Locating a target density for Ca2GeO4 (I4/mmm) by varying the biaxial strain in the (100) plane

To find the biaxial strain in the (100) plane that brings the density of Ca2GeO4 (I4/mmm) to 4.39 g/cm³ within 0.01 g/cm³, a series of r2SCAN calculations was run in VASP 6.6.1. Calculations are, however, available only at -0.75, 0, +0.75 and +1.5 %, so the answer must be drawn from these settings alone.

We begin at -0.75 %, which gives 4.44 g/cm³. Because stretching a crystal usually lowers its density, a value that is too high indicates which side of the range to explore. The next run, at +0.75 %, yields 4.34 g/cm³. Taking the last two results to lie on a straight line gives an estimate of about 0.00 %, and the run is made at the nearest available setting, 0 %. It gives 4.39 g/cm³. This agrees with the target of 4.39 g/cm³ to within the tolerance, and the search ends after three runs.